**Finding the biaxial strain in the (0001) plane that sets the minimum direct gap of In4CdP4S (R3m)**

At which biaxial strain in the (0001) plane does the minimum direct gap of In4CdP4S (R3m) reach 1.212 eV, within 0.007 eV? Calculations with HSE06 in VASP answer this. Only the values -1, 0, +1 and +2 % can be sampled in the calculations.

The search begins at 0 %, which gives 1.338 eV. Too high so far. To find the direction, a second run is made at -1 %, giving 1.361 eV.

That step went the wrong way. Turning back, the run at +1 % gives 1.298 eV. The last change helped but fell short. At +2 %, further along, the result is 1.214 eV. This is within the tolerance of the target. The search ends here.